# Finding the pressure that gives Mg3Zn2O5 (I4/mmm) the wanted minimum direct gap

We look for the pressure that gives Mg3Zn2O5 (I4/mmm) a minimum direct gap of 2.98 eV, within 0.05 eV. Each run is a WC calculation in Elk. The crystal structures were relaxed beforehand with another method, PBE. The available settings are 0, 5, 10 and 20 GPa. No other values can be used.

The search starts at 10 GPa, with a result of 3.28 eV. The result is above the target. To find the direction, we run at 20 GPa. This gives 3.66 eV.

A linear estimate from the last two runs gives about 2.1 GPa. The nearest setting available is 0 GPa. There we get 2.83 eV. A straight line through the last two points crosses the target near 3.6 GPa. The closest setting we can run is 5 GPa. It gives 3.06 eV. The closest result is 3.06 eV, from 5 GPa. It is still outside the tolerance. The target 2.98 eV lies between the results for the neighbours 0 GPa and 5 GPa. A straight line between these results crosses the target at about 3.3 GPa.